Screening films that contain sulfur for a target ionisation energy

The question addressed is which of 14 films that contain sulfur reaches an ionisation energy of 5.124 eV, within 0.080 eV. The ionisation energy is obtained candidate by candidate from PBE calculations in the unnamed plane-wave code.

The candidates and their mean nearest-neighbour distance, as known from earlier calculations, are given in the table below.

| candidate | crystal structure | film | mean nearest-neighbour distance (Å) |
|---|---|---|---|
| RuS2(001) | Pnnm | 9.0 Å | 2.233 |
| Mg3HgSeS3(11-20) | P3m1 | 10.3 Å | 2.453 |
| Sn4PbTe2S3(11-20) | R3m | 4.3 Å | 2.746 |
| Zn3CdS4(11-20) | P3m1 | 7.8 Å | 2.323 |
| AgGaS2(110) | I-42d | 8.2 Å | 2.319 |
| ZnHg2TeS2(100) | Imm2 | 6.4 Å | 2.455 |
| KBiS2(10-10) | R-3m | 4.8 Å | 2.683 |
| Cd2SeS(110) | – | 8 Å, S at the surface | 2.607 |
| Hg3TeS2(11-20) | P3m1 | 4.4 Å | 2.555 |
| La4S3N2(100) | Pnnm | 10.2 Å | 2.526 |
| Cd2Hg2SeS3(11-20) | P3m1 | 6.4 Å | 2.507 |
| SnPb4Te2S3(010) | I4mm | 6.2 Å | 2.812 |
| Mg6Te2SeS3(10-10) | P31m | 19.2 Å | 2.511 |
| In2CS(11-20) | R3m | 5.8 Å | 2.264 |

The choice of candidates is guided by earlier results for films that contain sulfur, in which a larger mean nearest-neighbour distance mostly accompanies a lower ionisation energy. The search begins with AgGaS2(110), which gives 5.957 eV. As the result exceeds the target, the next candidate should have a larger mean nearest-neighbour distance. Mg6Te2SeS3(10-10), at 2.511 Å, is chosen and yields 5.871 eV. Since the result is too high, the search moves to a larger mean nearest-neighbour distance. The candidate KBiS2(10-10), whose mean nearest-neighbour distance is 2.683 Å, gives 4.077 eV. Drawing a straight line through the two most recent results, one expects the target at a mean nearest-neighbour distance of roughly 2.583 Å. Among those left, Cd2SeS(110) (2.607 Å) is nearest, and its result is 5.265 eV. On the basis of the results so far and the rule that guided the search, the wanted crystal should have a mean nearest-neighbour distance between 2.607 Å and 2.683 Å. None of the remaining untried candidates lies in that range, so the search ends here without a match. The closest result was that of Cd2SeS(110), with 5.265 eV.